Search of chlorine-doped crystals for a wanted substitution energy

Which of these 8 chlorine-doped crystals has a substitution energy of 4.07 eV, give or take 0.20 eV? One candidate at a time, PBE calculations in VASP answer that.

Earlier calculations give the distance to the site's neighbours of every candidate, listed below.

```
candidate  crystal structure                      defect  mean distance to neighbours (Å)
TaNb3O8                 Cmmm  Cl-doped, cell of 24 atoms                            2.518
YB2C2                 P4/mbm  Cl-doped, cell of 30 atoms                            2.268
ZnCdSeS                 P3m1  Cl-doped, cell of 32 atoms                            2.726
TlAgSe                  Pnma  Cl-doped, cell of 24 atoms                            3.058
TiN                rock salt  Cl-doped, cell of 32 atoms                            2.396
InTe               rock salt  Cl-doped, cell of 32 atoms                            3.179
HfTaC2                  R-3m  Cl-doped, cell of 28 atoms                            2.534
CdCu2GeS4             Pmn2_1  Cl-doped, cell of 32 atoms                            2.600
```

Earlier results for chlorine-doped crystals show that those with a larger distance to the site's neighbours mostly have a lower substitution energy, which helps guide the choice.

Starting with Cl-doped ZnCdSeS, the result is 0.64 eV. With the last result too low, Cl-doped YB2C2 follows (distance to the site's neighbours 2.268 Å, which is smaller), and it gives 5.23 eV. Drawing a straight line through the last two points, the target sits near a distance to the site's neighbours of 2.384 Å. The closest remaining candidate is Cl-doped TiN at 2.396 Å, which gives 3.86 eV. So the search ends without a match. Going by the results so far and the rule that guided the search, the crystal we want should have a distance to the site's neighbours between 2.268 Å and 2.396 Å, but none of the untried candidates lies in that window. The closest I got was Cl-doped TiN, at 3.86 eV.